The minimum optical phonon frequency of crystals that contain silver and the search for a target value

Among 9 crystals that contain silver, which one has a minimum optical phonon frequency of 73 cm⁻¹ to within 2 cm⁻¹? We calculate the minimum optical phonon frequency with PET-OMat-S in UPET 0.3.1, taking one candidate at a time. As a starting point, earlier calculations supply the bulk modulus of each candidate, summarised below.

```
candidate           bulk modulus (GPa)
ZnBe4Ag (F-43m)                  119.8
CoAg3 (Cu3Au type)                94.7
CoCuAg2 (Pmm2)                   112.9
GaCuAg (P3m1)                     91.1
Cu2AgPt (Pmm2)                   140.2
AgSe3 (Im-3m)                     72.0
MgScAg2 (Heusler)                 72.8
In3Ag2 (P-3m1)                    52.7
Li4InAgPb2 (R-3m)                 33.8
```

Among crystals that contain silver, a higher bulk modulus mostly goes with a higher minimum optical phonon frequency, as earlier results show. This tells us which candidates to try first.

1. Our first calculation is for Cu2AgPt, and the result is 84 cm⁻¹.
2. Too high. Following the rule of thumb, we move to a lower bulk modulus and calculate CoCuAg2 (112.9 GPa), which gives 72 cm⁻¹.

Since the result falls within the tolerance, the search ends with this crystal.